**Determination of the biaxial strain in the (010) plane that yields a target band gap in Si2GeO6 (C2)**

Using GPAW at the HSE06@PBE level, we search for the biaxial strain in the (010) plane at which the band gap of Si2GeO6 (C2) equals 6.515 eV within 0.008 eV. The geometries used here were obtained from an earlier relaxation with PBE. Runs could be performed exclusively at -1.6, -0.8, 0, +0.8 and +1.6 %, and no intermediate settings were considered.

At 0 %, the first result is 6.474 eV. The first value is below the target, and a single point cannot show the trend. A run at −0.8 % therefore follows, giving 6.510 eV. The value thus meets the target of 6.515 eV within the stated tolerance, and the search ends here after two runs.